### Setting the shear modulus of LaAgSb2 (P4/nmm) by adjusting the pressure

The question here is at which pressure the shear modulus of LaAgSb2 (P4/nmm) reaches 43.1 GPa, to within 0.7 GPa. We answer it with PET-OMAD-S calculations in UPET 0.3.1. Any answer must be taken from the settings that can actually be run, which are 0, 2, 4 and 8 GPa.

Starting at 2 GPa, the result is 31.8 GPa.

That is too low, and a single run does not show which way to go, so a second run is made at 8 GPa. It gives 42.9 GPa.

That is within the tolerance, and the search is complete.